The task: find, among 13 crystals of space group P3m1 that contain sulfur, one with a minimum direct gap of 2.257 eV, to within 0.070 eV. Each candidate is calculated separately with r2SCAN in VASP 6.6.1. The structures used here come from an earlier relaxation with PBEsol.

The table below gives the mean atomic mass of all candidates. These values are known beforehand.

```
candidate    mean atomic mass (u)
Cd2PbSeS2                      96
Zn2Cd4Se3S3                    76
Cd2HgSeS2                      95
HgPb2SeS2                     126
Cd3Te2S                       104
Cd2Hg2SeS3                    100
CdPb2SeS2                     112
Mg3Te2S                        60
LaScS3                         56
Mg6TeSeS4                      40
HgPbSeS                       130
ZnPb2SeS2                     104
CdZnS2                         60
```

Among crystals of space group P3m1 that contain sulfur, earlier results link mean atomic mass and minimum direct gap: those with a higher mean atomic mass mostly have a smaller minimum direct gap. This helps us pick.

For CdPb2SeS2, the first candidate, the minimum direct gap is 0.920 eV.

The result is below the target. Next: a crystal with a lower mean atomic mass, namely Mg3Te2S (60 u). Result: 2.267 eV.

So this is the crystal we were looking for.